# Picking out a crystal with the right density from crystals of space group Cm that contain nitrogen

Our goal is a crystal with a density of 10.35 g/cm³, within 0.20 g/cm³, chosen from 8 crystals of space group Cm that contain nitrogen. The calculations use PET-MAD-S 1.6 in UPET, and we run them for one candidate at a time.

Before we start, it helps to look at the known mean atomic mass of each candidate, listed below.

| candidate | mean atomic mass (u) |
|---|---|
| TaNb3N5 | 58.9 |
| GaInN2 | 53.1 |
| TaNbCN | 75.0 |
| Zr3Hf3N4O6 | 60.1 |
| ScGaIn4N6 | 54.8 |
| ScAl4InN6 | 29.3 |
| YAl3In4N8 | 46.3 |
| AlIn3B2N6 | 39.8 |

Earlier results for crystals of space group Cm that contain nitrogen show that those with a higher mean atomic mass mostly have a higher density as well. We can use this to guide our choice among the candidates.

We start with ScAl4InN6, whose density comes out as 4.15 g/cm³. Since the value is too low, a crystal with a higher mean atomic mass is chosen next. This is Zr3Hf3N4O6, with 60.1 u, and it gives 7.06 g/cm³. Too low, so next comes TaNbCN with a higher mean atomic mass of 75.0 u, giving 11.13 g/cm³. The search has now run its course without finding the crystal it was looking for. Based on the results and the rule we followed, the mean atomic mass of that crystal should lie between 60.1 u and 75.0 u. The remaining candidates all lie outside this range. For reference, the closest result was that of TaNbCN, at 11.13 g/cm³.